The question was at which biaxial strain in the (0001) plane the strain normal to the plane of Ga4C3 (R-3m) would reach −0.65 %, within 0.07 %, and we answered it with PBEsol calculations in the unnamed code. Only the settings -1.6, -0.8, +0.8 and +1.6 % are admissible for the calculations.

We started at +0.8 % and got −0.34 %. At this point the value was too high. We knew that a crystal that is stretched in a plane usually gets thinner across it, so we moved to +1.6 %, which gave −0.67 %.

That fell inside the tolerance, and we were done after two runs. Interpolated between the runs, the exact value of −0.65 % sat at about +1.552 %.